### Which of the films that contain niobium has the surface energy we are after?

The task is to find which of 11 films that contain niobium has a surface energy of 1.800 J/m², within 0.030 J/m². We shall calculate the surface energy with r2SCAN in VASP 6.6.1, taking one candidate after another.

Earlier calculations give the mean nearest-neighbour distance for every candidate, as shown here.

| candidate | crystal structure | film | mean nearest-neighbour distance (Å) |
|---|---|---|---|
| TiNbAl6(010) | C2/m | 5.7 Å | 2.684 |
| Nb3Al8(100) | C2/m | 9.2 Å | 2.683 |
| NbAl6W(010) | C2/m | 3.9 Å | 2.604 |
| TaNb3O8(010) | Cmmm | 7.0 Å | 1.944 |
| HfNbC2(110) | P4/mmm | 4.5 Å | 2.188 |
| NbInO4(001) | P2/c | 5.1 Å | 1.907 |
| TiNbC2(110) | P4/mmm | 8.8 Å | 2.132 |
| TiNbAl2Ru(110) | I4mm | 8.7 Å | 2.592 |
| Nb2CrCN2(010) | Imm2 | 4.3 Å | 2.081 |
| NbIrSi(001) | Pnma | 7.3 Å | 2.475 |
| TiNbSi2Ge2(100) | C2 | 6.4 Å | 2.569 |

Earlier results for films that contain niobium show that those with a larger mean nearest-neighbour distance mostly have a higher surface energy. We use this to guide our choice.

First, TaNb3O8(010): the calculation gives 1.100 J/m². Too low. Following the rule of thumb, we move to a larger mean nearest-neighbour distance and try HfNbC2(110) (2.188 Å), which gives 1.817 J/m². This lies within the tolerance, so we have found our crystal after two runs.